# Search for a given volume per atom among crystals of space group P1

Which of 14 crystals of space group P1 has a volume per atom of 12.02 Å³, within a tolerance of 0.40 Å³? To answer this, the volume per atom is computed for each candidate in turn with PBEsol in the unnamed plane-wave code. The table below gives the mean atomic mass, known in advance, for every candidate.

| candidate | mean atomic mass (u) |
|---|---|
| Hf8Si13 | 85.38 |
| LaF2 | 58.97 |
| AlGaInBAs4 | 65.25 |
| AlN | 20.49 |
| Ni11Si4 | 50.53 |
| VN2 | 26.32 |
| Ga2Cu | 67.66 |
| Y2Hf3O9 | 61.23 |
| ZrS4 | 43.89 |
| ScAl3N4 | 22.74 |
| Al8B4P9N3 | 24.16 |
| Sc5Al11N16 | 23.30 |
| Ga8N7 | 43.72 |
| NiSi | 43.39 |

The choice of candidates rests on earlier findings for crystals of space group P1, according to which their mean atomic masses and volumes per atom mostly increase together.

Starting with AlN, the calculated volume per atom amounts to 10.46 Å³. As the result is too low, VN2 is chosen next, its mean atomic mass of 26.32 u being higher. It produces 7.43 Å³. Against the expectation from the rule of thumb, VN2 gives a value further from the target. The mean atomic mass is therefore not the sole factor, and the search proceeds. Since the value falls short of the target, the search turns to a crystal with a higher mean atomic mass, namely ZrS4 (43.89 u). The result is 23.60 Å³. This result is too high, so a crystal with a lower mean atomic mass is taken next: NiSi, whose mean atomic mass is 43.39 u. It gives 11.46 Å³. Because this value is below the target, the next calculation concerns Ga8N7, whose mean atomic mass is higher, at 43.72 u. It returns 12.05 Å³. This crystal thus satisfies the condition of the search, which ends here.